The task is to pick out, from 11 crystals of space group P3m1, one with a maximum zone-centre phonon frequency without LO shift of 296 cm⁻¹ within 7 cm⁻¹. The candidates are calculated singly with Stillinger-Weber in LAMMPS.

From previous calculations we know the bulk modulus for every candidate. Here they are:

| candidate | bulk modulus (GPa) |
|---|---|
| Cd2HgTe2S | 47.6 |
| Cd4Te2SeS | 48.2 |
| Zn5CdSe3S3 | 74.2 |
| Zn4Te2SeS | 86.7 |
| ZnCdTe2 | 48.5 |
| Zn5CdTe5Se | 53.1 |
| Hg6Te2SeS3 | 52.9 |
| ZnCd2Hg3Te6 | 44.5 |
| Hg4Te2SeS | 48.7 |
| Zn2Cd4TeS5 | 73.1 |
| Zn5CdTe3S3 | 88.4 |

We lean on earlier results for crystals of space group P3m1, in which a higher bulk modulus mostly goes together with a higher maximum zone-centre phonon frequency without LO shift.

Starting with Zn4Te2SeS, we get a maximum zone-centre phonon frequency without LO shift of 414 cm⁻¹.

To bring the value down to the target, we chose a crystal with a lower bulk modulus, namely Zn5CdTe5Se at 53.1 GPa. The result is 299 cm⁻¹.

This is the one we were looking for, found after two runs.